Finding a crystal with a target maximum atomic spin moment among crystals that contain gallium

Among 15 crystals that contain gallium, the goal is a maximum atomic spin moment of 1.56 μB, within 0.10 μB. Candidates are calculated individually with LDA using VASP 6.6.1. Earlier calculations give the volume per atom for every candidate, listed below.

```json
[
  {"candidate": "Ga4Fe2WMoGe4 (I-42m)", "volume per atom (Å³)": 15.203},
  {"candidate": "TiGaO3 (R3c)", "volume per atom (Å³)": 9.926},
  {"candidate": "MnGaPt (P6_3/mmc)", "volume per atom (Å³)": 13.723},
  {"candidate": "Mn6GaCuN2 (Fm-3m)", "volume per atom (Å³)": 9.926},
  {"candidate": "GaIn4CuO8 (F-43m)", "volume per atom (Å³)": 12.339},
  {"candidate": "ZrGa6Fe6 (Immm)", "volume per atom (Å³)": 12.768},
  {"candidate": "YGa6Fe6 (Immm)", "volume per atom (Å³)": 13.077},
  {"candidate": "VGaAg2Te4 (I-4)", "volume per atom (Å³)": 28.653},
  {"candidate": "Cs2GaFeS4 (C2)", "volume per atom (Å³)": 27.347},
  {"candidate": "MnGaAgPt (F-43m)", "volume per atom (Å³)": 14.373},
  {"candidate": "Mn6ZnGaN2 (Fm-3m)", "volume per atom (Å³)": 10.067},
  {"candidate": "SmGa2Pd2 (I4/mmm)", "volume per atom (Å³)": 17.812},
  {"candidate": "Mn6GaPdN2 (Fm-3m)", "volume per atom (Å³)": 10.056},
  {"candidate": "HfGa3Ni12 (P4/mmm)", "volume per atom (Å³)": 10.986},
  {"candidate": "MnCrGa2 (Heusler)", "volume per atom (Å³)": 12.343}
]
```

Among crystals that contain gallium, the earlier results show a trend: a larger volume per atom mostly comes with a larger maximum atomic spin moment. This tells us where to look.

The first candidate, MnGaPt, gives 3.00 μB. The value is above the target. A crystal with a smaller volume per atom is needed, so I took TiGaO3 (volume per atom of 9.926 Å³), and it gives 0.83 μB. Fitting a straight line to the last two results suggests a volume per atom of about 11.203 Å³. Among the remaining candidates, HfGa3Ni12 (10.986 Å³) is nearest, and it gives 0.00 μB. The result for HfGa3Ni12 moved away from the target, against the rule of thumb, so the volume per atom is not the only thing that matters here. Since the result is too low, I moved to a crystal with a larger volume per atom, namely YGa6Fe6 (13.077 Å³), which gives 1.64 μB. This crystal matches the target within tolerance, which ends the search.